### Pressure as a control parameter for the lattice parameter c of TiAl2PbO6 (P4/mmm)

The aim was to identify the pressure at which TiAl2PbO6 (P4/mmm) has a lattice parameter c of 7.2570 Å, within 0.0060 Å. To this end, SevenNet-l3i5 calculations were carried out with SevenNet. The available settings are restricted to 0, 2.5, 5 and 10 GPa.

A first run at 0 GPa gave 7.3736 Å. The value obtained so far was too high. Since pressure usually shortens the lattice parameters, the search moved to 2.5 GPa, which gave 7.3425 Å. The target is reached at about 9.4 GPa according to a straight line through the last two results. At 10 GPa, the closest available setting, 7.2594 Å was found. The target of 7.2570 Å is thus met within the tolerance, and the search was concluded after three runs.